We have 8 crystals that contain silicon. We look for one with a c-axis phonon-limited resistivity at 300 K of 12.28 μΩ cm, within 1.00 μΩ cm. Each candidate is calculated separately with r2SCAN, using the unnamed plane-wave code. From earlier calculations, each candidate has a known density of states at the Fermi level. The table gives them.

| candidate | structure | DOS at the Fermi level (states/eV per atom) |
|---|---|---|
| Ta2Si | I4/mcm | 0.463 |
| TaSiC2 | P6_3mc | 0.323 |
| VSiGe | I4mm | 0.392 |
| TaSiGe | I4mm | 0.260 |
| NbSiC2 | P6_3mc | 0.393 |
| YAl2Si2 | P-3m1 | 0.307 |
| MoSi2 | I4/mmm | 0.071 |
| WSiGe | I4mm | 0.077 |

Earlier results for crystals that contain silicon show that those with a higher density of states at the Fermi level mostly have a higher c-axis phonon-limited resistivity at 300 K. We use this to choose the next candidate.

The first candidate is VSiGe. Its c-axis phonon-limited resistivity at 300 K comes out as 15.45 μΩ cm.

Too high. We move to a lower density of states at the Fermi level and choose TaSiC2 (0.323 states/eV per atom). This gives 23.93 μΩ cm.

The value for TaSiC2 went away from the target. The density of states at the Fermi level is clearly not the only factor. The search continues. We are too high. A crystal with a lower density of states at the Fermi level should help. TaSiGe has 0.260 states/eV per atom and gives 12.69 μΩ cm.

The search ends here, since this crystal is the one we looked for.